# How to tune the lattice parameter c of Ti2NiMo3 (Cm) through the pressure

For Ti2NiMo3 (Cm), we want to find the pressure at which the lattice parameter c comes to 8.254 Å, within 0.004 Å. We answer this with calculations using MACE-MPA-0 in MACE. It helps to know from the start that runs are possible only at 0, 1.5, 3 and 6 GPa and at no setting in between.

As a starting point we choose 0 GPa, and the calculation gives 8.292 Å. The value so far is too high. We know that pressure usually shortens the lattice parameters, so the next setting should lie on the side this points to. We try 1.5 GPa, which gives 8.274 Å. The last two runs define a straight line, and that line reaches the target near 3.2 GPa. The closest setting on offer is 3 GPa. It gives 8.254 Å. This is within the tolerance, so we stop. In total the search needed three runs.

The following table gathers the runs we have just walked through, from first to last.

```
pressure (GPa)  c (Å)
0               8.292
1.5             8.274
3               8.254
```